There are 12 crystals of the CdI2 type to choose from. The aim is a Fermi velocity of 4.66 ×10⁵ m/s, within 0.20 ×10⁵ m/s. Candidates are calculated one after the other with PBEsol in GPAW 26.7.0. The table below gives the volume per atom for each candidate. These values come from earlier calculations.

```
candidate  volume per atom (Å³)
Co2Pt                    12.347
MnCo2                    10.090
Ta2Mo                    16.808
CoNi2                    10.451
CaSi2                    20.931
GaIn2                    23.013
Co2Ni                    10.473
Ta2B                     14.296
RhTe2                    23.237
VCo2                     11.048
PtBi2                    26.303
Co2Pd                    12.082
```

Among crystals of the CdI2 type, a larger volume per atom mostly goes with a higher Fermi velocity. Earlier results show this. We use it to choose the next candidate.

The search begins with Co2Pd, which gives 3.84 ×10⁵ m/s. The result is too low. The search moves to a larger volume per atom. The next candidate is Ta2B, at 14.296 Å³. It yields 4.02 ×10⁵ m/s. A linear estimate suggests a volume per atom of about 22.168 Å³. No remaining candidate is closer to this than GaIn2, at 23.013 Å³. The calculation gives 13.38 ×10⁵ m/s. The last two results define a straight line. That line reaches the target at a volume per atom of about 14.892 Å³. Of the candidates left, Ta2Mo is nearest (16.808 Å³). It yields 4.55 ×10⁵ m/s. This value is close enough to 4.66 ×10⁵ m/s. The search is complete after four runs.